**Tuning the density of K2Se (antifluorite) through the share of K replaced by Na**

For K2Se (antifluorite), the goal is a density of 2.275 g/cm³, with a tolerance of 0.010 g/cm³. The setting to vary is the share of K replaced by Na, and each run is a PBE calculation in VASP. The available runs cover 0, 25, 50, 75 and 100 % and nothing in between.

We start at 75 % and obtain 2.468 g/cm³. The result lies above the target, and one run cannot tell whether to raise or lower the setting. A second run at 100 % probes this and gives 2.589 g/cm³. A straight line through the last two runs reaches the target at about 35 %. The nearest available setting is 25 %, which gives 2.297 g/cm³. Since the last step helped but fell short, the next run is at 0 %, further in the same direction. It returns 2.241 g/cm³. The search ends without a match. The target, 2.275 g/cm³, falls between the results for 0 % and 25 %, two adjacent settings, yet both miss it by more than the tolerance. The nearest result is 2.297 g/cm³, from 25 %. Drawing a straight line between the two results puts the target at roughly 15 %.